Here the strain along [001] under uniaxial stress is varied until the mean nearest-neighbour distance of Mg2GaAgTe4 (I-42m) comes to 2.688 Å, allowing 0.001 Å either way. Each run is a PBEsol calculation in VASP. Only the following settings can be run: 0, +1.5, +3 and +4.5 %.

The first run, at 0 %, gives 2.686 Å. Here it helps to recall that stretching a crystal usually moves its atoms apart. The value is currently too low, so the next run uses +3 % and gives 2.692 Å.

The linear estimate from the last two runs is about +1.0 %. The nearest setting I can use is +1.5 %, and it gives 2.688 Å. That is within tolerance of the target, so the search stops here.

Below is a summary of the runs discussed so far, listed in the order they were done.

```
strain (%)  mean nearest-neighbour distance (Å)
0                                         2.686
3                                         2.692
1.5                                       2.688
```